### Finding the biaxial strain in the (010) plane that gives ZnAl6SiN8 (Pm) a target maximum zone-centre phonon frequency without LO shift

This page tracks a search for the biaxial strain in the (010) plane that brings the maximum zone-centre phonon frequency without LO shift of ZnAl6SiN8 (Pm) to 867.21 cm⁻¹ within 2.00 cm⁻¹, with each run done in the unnamed code at the PBE level. Runs are only possible at the following settings: -1.5, -0.75, 0, +0.75 and +1.5 %.

A first run at −0.75 % comes out at 858.48 cm⁻¹.

The value is too low, and one run cannot show which direction helps, so we add a run at −1.5 %, giving 867.36 cm⁻¹.

The result is within the tolerance, which completes the search after two runs.